The question is which biaxial strain in the (100) plane brings the Fermi velocity of Al2NiCu (P4/mmm) to 9.180 ×10⁵ m/s, within 0.005 ×10⁵ m/s. It is answered with PBE in VASP 6.6.1. The data set covers -1, -0.5, 0, +0.5 and +1 % and no other settings.

We start at +0.5 %. This gives 9.219 ×10⁵ m/s. Too high. A single run gives no direction, so we try −0.5 %. The result is 9.277 ×10⁵ m/s.

By a straight line through the last two points, the target lies at about +1.17 %. Nearest setting: +1 %. Result: 9.180 ×10⁵ m/s. That is within the tolerance. In total the search took three runs.